Selecting from crystals that contain silver by maximum atomic spin moment

Of 11 crystals that contain silver, the aim was to identify one with a maximum atomic spin moment of 0.6 μB, to within 0.1 μB. The maximum atomic spin moment was obtained with PBEsol in Quantum ESPRESSO 7.5, candidate by candidate.

For each candidate, the density of states near the Fermi level from earlier calculations is collected in the table below.

| candidate | structure | DOS within 0.2 eV of the Fermi level (states/eV per atom) |
|---|---|---|
| VAgTe2 | R-3m | 0.883 |
| Ni3Ag | Cmmm | 1.480 |
| Al5Ag2IrRu | Pmm2 | 0.682 |
| CoCuAg2 | P2/m | 0.915 |
| LaCoAgGe2 | I-4m2 | 0.746 |
| Co2CuAg | R3m | 0.551 |
| Ni2AgAu | P2/m | 1.104 |
| Co2AgIr | Pmmm | 1.345 |
| MnAgSi | half-Heusler | 0.237 |
| TaCoAgRu | Pmmm | 0.646 |
| MnAgGe | I4/mmm | 0.413 |

Among crystals that contain silver, earlier results had shown that a higher density of states near the Fermi level was mostly accompanied by a smaller maximum atomic spin moment. I used this to choose the next candidate. The calculation for MnAgGe, the first candidate, gave 3.1 μB. As the result lay above the target, Ni3Ag was taken next for its higher density of states near the Fermi level of 1.480 states/eV per atom, and it gave 0.6 μB. With this result the crystal being looked for had been found, after two runs.